We look for a crystal among 13 crystals that contain hafnium whose formation energy is -1.83 eV/atom, to within 0.10 eV/atom. Each candidate is calculated in turn, using r2SCAN in the unnamed plane-wave code.

For each candidate, the mean nearest-neighbour distance is already available from earlier calculations. These values are collected in the following table.

| candidate | structure | mean nearest-neighbour distance (Å) |
|---|---|---|
| Hf2Ti5IrSi8 | Pm | 2.50 |
| HfPd3 | R-3m | 2.79 |
| ZrHf | WC type | 3.16 |
| LiMg14Hf | Amm2 | 3.09 |
| Hf2N2O | C2/m | 2.12 |
| Hf2Pb2N3F3 | Pmmm | 2.25 |
| LaHfN2 | R-3m | 2.35 |
| Mg2ZrHfO6 | P4/mmm | 2.20 |
| Hf2CN4 | P-3m1 | 1.72 |
| HfTi2AlN | Cmcm | 2.26 |
| ZrHf3Si4Se2S2 | I4mm | 2.63 |
| ScHfSb | P4/nmm | 2.95 |
| HfTi3Ge2 | I4mm | 2.69 |

The choice of candidates follows a trend seen in earlier results for crystals that contain hafnium. In these, a larger mean nearest-neighbour distance usually comes with a higher formation energy. The search begins with ScHfSb, which gives a formation energy of -0.77 eV/atom. The value is above the target. The next candidate needs a smaller mean nearest-neighbour distance. Hf2Ti5IrSi8 has 2.50 Å and gives -0.72 eV/atom. Contrary to expectation, Hf2Ti5IrSi8 moved the result away from the target. The mean nearest-neighbour distance is only a rough guide. As the result was above the target, the next candidate needed a smaller mean nearest-neighbour distance. Hf2N2O, with 2.12 Å, gave -2.40 eV/atom. The target is estimated at a mean nearest-neighbour distance of about 2.25 Å by a straight line through the last two points, and Hf2Pb2N3F3, with 2.25 Å, is the closest remaining choice. It gives -1.74 eV/atom. This crystal fulfils the target of -1.83 eV/atom. The search is complete.